## Screening of crystals that contain niobium for a target formation energy

This section describes a search among 13 crystals that contain niobium for a formation energy of -1.831 eV/atom (tolerance 0.090 eV/atom). Candidates were calculated sequentially with PBE in CP2K 2026.2. Earlier calculations provide the mean nearest-neighbour distance for every candidate. These values are collected in the following table.

| candidate | structure | mean nearest-neighbour distance (Å) |
|---|---|---|
| NbAs | rock salt | 2.65 |
| Ti2NbCN2 | I4mm | 2.12 |
| TaNb3P4 | C2/m | 2.48 |
| TaNbC2 | C2/m | 2.22 |
| NbMo | CsCl type | 2.80 |
| Nb3Al2W3C4 | P3m1 | 2.27 |
| TaNb3Sb4 | Pmm2 | 2.82 |
| SrNbTlWO6 | F-43m | 2.16 |
| NbMo4 | R-3m | 2.70 |
| NbCuO3 | R3c | 1.94 |
| NbWMo2 | P2/m | 2.76 |
| NbAlO4 | P-4m2 | 1.91 |
| Nb3S4 | P6_3/m | 2.49 |

The choice of the next candidate draws on earlier results for crystals that contain niobium, in which a larger mean nearest-neighbour distance was mostly accompanied by a higher formation energy.

The calculation for NbMo4, the first candidate, gives 0.327 eV/atom. This is too high, so a crystal with a smaller mean nearest-neighbour distance was chosen next: NbCuO3, with a mean nearest-neighbour distance of 1.94 Å. It gives -1.873 eV/atom. The search is thus completed with NbCuO3, whose value of -1.873 eV/atom meets the target, after two runs.